The question is at which pressure the maximum zone-centre phonon frequency without LO shift of Cl (Cmce) reaches 552.4 cm⁻¹, within 0.5 cm⁻¹. Calculations with HSE06+D3 in VASP are used to answer it. Calculations are available only at 0, 1.5, 3 and 6 GPa.

A first run at 1.5 GPa gives 553.9 cm⁻¹. The target lies below this value. A second run at 0 GPa is needed to see which way the value moves. It returns 560.5 cm⁻¹. Since the last step went the wrong way, 6 GPa is tried instead. It gives 548.5 cm⁻¹. A straight line through the last two runs reaches the target at about 4.1 GPa. The nearest available setting is 3 GPa, which gives 551.2 cm⁻¹. The neighbouring settings 1.5 GPa and 3 GPa bracket the target of 552.4 cm⁻¹. Neither result lies within the tolerance. The closer of the two is 3 GPa, with 551.2 cm⁻¹. A straight line between the two results reaches the target at about 2.3 GPa.

For reference, the runs are listed below. The order follows the sequence of the calculations.

\begin{tabular}{lr}
\hline
pressure (GPa) & max. phonon at Γ, no LO shift (cm⁻¹) \\
\hline
1.5 & 553.9 \\
0 & 560.5 \\
6 & 548.5 \\
3 & 551.2 \\
\hline
\end{tabular}